Selecting from films with (110) faces by electron affinity

The task is to find, among 12 films with (110) faces, a crystal whose electron affinity is 4.319 eV, with a tolerance of 0.100 eV. Each candidate is calculated in turn using PBE in VASP 6.6.1.

Previous calculations provide the band gap of each candidate, and the table below gathers them together.

```
candidate,crystal structure,film,band gap (eV)
AgBiO2(110),Pmc2_1,3.5 Å,1.85
ZnGeAs2(110),I-42d,10.2 Å,0.43
Na2S(110),antifluorite,9.3 Å,2.26
Si(110),Ia-3,"4.7 Å, H-capped",2.08
GaInN2(110),I-42d,6.8 Å,0.80
SrCO3(110),Pnma,5.6 Å,3.53
MgPb2Te2Se(110),I4mm,6.3 Å,0.67
BaSe(110),rock salt,18.9 Å,1.67
BP(110),zinc blende,11.3 Å,0.25
LiBO2(110),I-42d,4.5 Å,5.05
MgO(110),zinc blende,11.4 Å,2.82
TiO2(110),rutile,6.6 Å,2.35
```

Within films with (110) faces, earlier calculations suggest that a larger band gap usually comes with a smaller electron affinity. That tendency guides which candidate is tried next.

For the first candidate, BP(110), the electron affinity comes out at 5.297 eV. As the result lies above the target, the next choice is BaSe(110), with a larger band gap of 1.67 eV. It gives 2.237 eV. The last two results, taken on a straight line, point to a band gap of about 0.70 eV. We therefore take MgPb2Te2Se(110), whose band gap of 0.67 eV is nearest, and obtain 3.919 eV. Assuming a straight line through the last two results gives an estimated band gap of 0.43 eV. Of the candidates still open, ZnGeAs2(110), with 0.43 eV, is closest. It gives 4.517 eV. This brings the search to a close after four runs. The target was 4.319 eV, and the results indicate that the wanted crystal should have a band gap between 0.43 eV and 0.67 eV. Since no untried candidate lies between these values, nothing further is computed. The best approach came from ZnGeAs2(110), at 4.517 eV.